**Setting the pressure to match a wanted volume per atom for ScTiN2 (P4/mmm)**

At what pressure does ScTiN2 (P4/mmm) reach a volume per atom of 9.586 Å³, to within 0.030 Å³? To find out, we run PBEsol calculations in Quantum ESPRESSO 7.5 at several settings. You can choose from 0, 5, 10 and 15 GPa. Other settings cannot be run.

Running at 0 GPa first, we obtain 10.113 Å³. We know that pressure lowers the volume per atom. With the current value too high, the workflow steps to 5 GPa and obtains 9.923 Å³. The last two results, joined by a straight line, point to about 13.9 GPa. Running at the nearest available setting, 15 GPa, gives 9.591 Å³. Since the value is within the tolerance, the workflow stops at this point.